Which of the 11 crystals that contain arsenic has a band gap of 2.7 eV, to within 0.1 eV? Calculations with r2SCAN+D4 in VASP answer this, taking one candidate at a time. Crystal structures were relaxed beforehand with PBE.

The following table gives the known mean atomic mass of all candidates.

```
candidate,structure,mean atomic mass (u)
Ga2InSb2As,P3m1,95.5
AlIn7As6P2,Pm,83.9
Ga3Sb2As,P3m1,87.9
Mg2As2O7,C2/m,28.2
In4AsP3,Amm2,78.4
SiSbAsO7,P6_3,33.7
AlIn3As4,R3m,83.9
InAs,zinc blende,94.9
Al3InAs4,R3m,61.9
Al2AsP,R3m,40.0
GaIn4As2N3,R3m,72.1
```

The choice is guided by earlier results for crystals that contain arsenic, in which a higher mean atomic mass was mostly accompanied by a smaller band gap.

Starting with GaIn4As2N3, the calculated band gap is 0.0 eV.

Since the value lies below the target, Mg2As2O7 is chosen for its lower mean atomic mass of 28.2 u. It yields 3.7 eV.

A linear estimate gives about 40.1 u for the mean atomic mass required. Among the candidates not yet calculated, Al2AsP is closest at 40.0 u. Its result is 1.7 eV.

A straight line through the last two results puts the target at a mean atomic mass of about 34.1 u. Of the crystals left, SiSbAsO7 comes nearest, with 33.7 u, and gives 2.7 eV.

The target of 2.7 eV is met by SiSbAsO7, at 2.7 eV, after four runs.